A search among films with (0001) faces for a given electron affinity

The goal was to identify which of 12 films with (0001) faces has an electron affinity of 4.8 eV to within 0.2 eV. For this purpose, the electron affinity was calculated with r2SCAN+rVV10 in VASP 6.6.1, one candidate after another. The crystal structures used in these calculations had been relaxed beforehand with PBE.

The following table gives, for each candidate, the band gap known from earlier calculations.

| candidate | crystal structure | film | band gap (eV) |
|---|---|---|---|
| La2O3(0001) | P-3m1 | 6.2 Å | 4.36 |
| Si15Sb2N18(0001) | – | 7 Å, Sb at the surface | 1.70 |
| SiO2(0001) | P3_221 | 9.2 Å | 4.03 |
| GeO2(0001) | P3_121 | 5.8 Å | 2.30 |
| Te(0001) | P3_121 | 6.0 Å | 0.50 |
| In2O3(0001) | R-3c | 7.4 Å | 2.00 |
| Si3N4(0001) | – | 7 Å, N at the surface | 2.25 |
| SiSn(0001) | P-6m2 | 7.0 Å, H-capped | 0.64 |
| SnO2(0001) | P3_221 | 10.6 Å | 2.12 |
| Al2O3(0001) | R-3c | 13.1 Å | 5.48 |
| MgSiO3(0001) | R-3 | 9.1 Å | 4.70 |
| In2S3(0001) | R-3c | 11.9 Å | 1.23 |

For films with (0001) faces, a larger band gap has mostly been found alongside a smaller electron affinity in earlier results, which informed the order in which candidates were examined.

We began with GeO2(0001), for which the calculation yields 6.2 eV.

This is above the target, so we turned to a crystal with a larger band gap, namely La2O3(0001) (4.36 eV), which gives 1.5 eV.

This is below the target, so we turned to a crystal with a smaller band gap, namely SiO2(0001) (4.03 eV), which gives 4.7 eV.

The crystal thus meets the target of 4.8 eV within the tolerance and is the one the search was aimed at.